# Screening crystals that contain gallium by formation energy

I searched 12 crystals that contain gallium for a formation energy of -0.10 eV/atom, allowing 0.02 eV/atom. The calculations were made with LDA in CP2K 2026.2, one candidate after another. From earlier calculations, the mean nearest-neighbour distance of every candidate is already known. The values are as follows.

<table>
<tr><th>candidate</th><th>structure</th><th>mean nearest-neighbour distance (Å)</th></tr>
<tr><td>AlGa2BP4</td><td>R3m</td><td>2.19</td></tr>
<tr><td>Ga2SbAs</td><td>R3m</td><td>2.49</td></tr>
<tr><td>AlGaO3</td><td>R3c</td><td>1.87</td></tr>
<tr><td>AlGa3In4N8</td><td>Pm</td><td>1.98</td></tr>
<tr><td>GaIn4BAs6</td><td>Cm</td><td>2.41</td></tr>
<tr><td>Ga4In4Bi3SbAs4</td><td>R3m</td><td>2.54</td></tr>
<tr><td>GaInN2</td><td>Pmc2_1</td><td>1.99</td></tr>
<tr><td>GaInSb2</td><td>P-4m2</td><td>2.68</td></tr>
<tr><td>ZnGa2SiAs4</td><td>I-42m</td><td>2.38</td></tr>
<tr><td>Al2Ga2SbAs3</td><td>Cmm2</td><td>2.47</td></tr>
<tr><td>GaTlSeS</td><td>P3m1</td><td>2.50</td></tr>
<tr><td>AlGa5As6</td><td>P31m</td><td>2.43</td></tr>
</table>

Earlier results for crystals that contain gallium show that those with a larger mean nearest-neighbour distance mostly have a higher formation energy. I used this to guide the choice of candidates. The search began with AlGaO3, which gave -2.76 eV/atom. To bring the value up, the next crystal needed a larger mean nearest-neighbour distance. I took GaInSb2, with 2.68 Å, and the result was -0.11 eV/atom. This crystal is therefore the one sought, found after two runs.